# Finding a crystal of chosen density among crystals of space group P4/nmm

One candidate at a time, the density of 14 crystals of space group P4/nmm is calculated with PET-OMat-S in UPET 0.3.1 until one comes to 4.6 g/cm³ within 0.3 g/cm³. Known values of mean atomic mass for all candidates are as follows.

```
candidate  mean atomic mass (u)
CoPt                      127.0
LaMnBiO                   104.7
YTiSi                      55.0
LiMnSb2                    76.3
ZrHfN2                     74.4
KLaTiO4                    41.4
SmBiTe                    162.3
NaAlSi                     26.0
LiMgPdSn                   64.1
LiCuS                      34.2
Nb2Cu3                     75.3
KLiS                       26.0
TiVCo4Sn2                  71.5
Cu2Ag                      78.3
```

For crystals of space group P4/nmm, earlier data link a higher mean atomic mass to a higher density in most cases, and this steers the selection. The first candidate is NaAlSi, with a density of 2.1 g/cm³. That is too low. The next candidate has a higher mean atomic mass: YTiSi (55.0 u), which gives 4.4 g/cm³. The search ends with this crystal, which meets the target after two runs.